This search goes through 9 crystals of space group R3m, one at a time, until one shows a volume per atom of 23.189 Å³ within 0.600 Å³. Method: PBEsol+D3(BJ) in GPAW 26.7.0.

The table gives the mean atomic mass of each candidate, known in advance.

| candidate | mean atomic mass (u) |
|---|---|
| GaSe | 74.3 |
| GaAlP2 | 39.7 |
| CdSiN2 | 42.1 |
| GaAlN2 | 31.2 |
| GaAlSb2 | 85.1 |
| InBP2 | 46.9 |
| GaAlAs2 | 61.6 |
| In2SbAs | 106.6 |
| GaInSbAs | 95.3 |

In crystals of space group R3m, mean atomic mass is a useful guide, since earlier results mostly pair a higher mean atomic mass with a larger volume per atom. GaInSbAs is calculated first and gives 27.447 Å³. Since the value is too high, GaSe is tried next for its lower mean atomic mass of 74.3 u. It gives 23.116 Å³. Found after two runs: this crystal is within the tolerance of the target value.